Dependence of the elastic constant C44 of TiAlCu2 (Heusler) on pressure

This section determines the pressure at which the elastic constant C44 of TiAlCu2 (Heusler) equals 112.0 GPa to within 2.0 GPa, using PET-OMAD-S calculations in UPET 0.3.1. The set of settings at which runs are possible is limited to 0, 4, 8 and 16 GPa.

The initial run is made at 0 GPa and yields 93.6 GPa. The search began at an extreme of the available settings. The value obtained there was too low, which leaves only settings on one side. Of these, 8 GPa is taken next and gives 112.8 GPa. This meets the target: at 8 GPa the value is 112.8 GPa, after two runs in total.